The question is which of 12 crystals that contain tin has a formation energy of 0.254 eV/atom, within 0.030 eV/atom. I calculated candidates one at a time using PET-OMat-S in UPET. I collected the mean nearest-neighbour distance of the candidates from earlier calculations in this table:

| candidate | mean nearest-neighbour distance (Å) |
|---|---|
| SnPbSe2 (P4/mmm) | 3.072 |
| Sn2Pb3S7 (I4/mmm) | 2.627 |
| CoNi2Sn6 (Immm) | 2.690 |
| ZrHfSn (P-62m) | 2.926 |
| BaHg2SnSe4 (I222) | 2.734 |
| TiSnSe2S2 (Cm) | 2.498 |
| Hf2Si3Sn2C3 (R3m) | 2.194 |
| TiRuSn (P6_3/mmc) | 2.695 |
| SnPb2Te2Se (Imm2) | 3.124 |
| TaV2Mn3Sn2 (Amm2) | 2.644 |
| PdSn (R-3m) | 2.824 |
| Si11Sn (Cm) | 2.375 |

I chose the next candidate using a trend from earlier results for crystals that contain tin: where the mean nearest-neighbour distance is larger, the formation energy is mostly lower.

The search starts at TaV2Mn3Sn2, whose formation energy is 0.028 eV/atom. Below the target, so I went to a smaller mean nearest-neighbour distance. TiSnSe2S2 (2.498 Å) gives -0.726 eV/atom. TiSnSe2S2 did not follow the rule of thumb and moved away from the target, so mean nearest-neighbour distance alone does not decide it. The search goes on. Since the result is below the target, I picked Hf2Si3Sn2C3, with a smaller mean nearest-neighbour distance of 2.194 Å. Its result is 0.259 eV/atom. Hf2Si3Sn2C3, at 0.259 eV/atom, meets the target.